# Searching among crystals of space group P6/mmm for a particular volume per atom

Using PBE in the unnamed code, I searched 11 crystals of space group P6/mmm for a volume per atom of 13.45 Å³, within 0.60 Å³, one calculation at a time. Each candidate's mean atomic mass was available before the search:

| candidate | mean atomic mass (u) |
|---|---|
| RbRe2 | 152.63 |
| Mg3Sn2N2 | 48.34 |
| CaLu2Pd3C3 | 82.81 |
| ZnS | 48.72 |
| Si3Bi | 73.31 |
| CuRu4 | 93.57 |
| Cu3O2 | 44.53 |
| CaTa2 | 133.99 |
| Sn2Bi2S | 137.49 |
| Ni3N2 | 40.82 |
| TiTa4 | 154.33 |

To pick the next candidate, I leaned on a pattern seen in earlier results for crystals of space group P6/mmm: where the mean atomic mass is higher, the volume per atom is mostly larger as well.

1. The search opens with RbRe2, whose volume per atom turns out to be 30.39 Å³.
2. The result is above the target, so I picked ZnS, whose mean atomic mass is lower at 48.72 u. It gives 16.83 Å³.
3. That is too high, so next comes a crystal with a lower mean atomic mass: Ni3N2, with 40.82 u. It gives 13.36 Å³.

That value is what I was looking for, so the search ends with this crystal.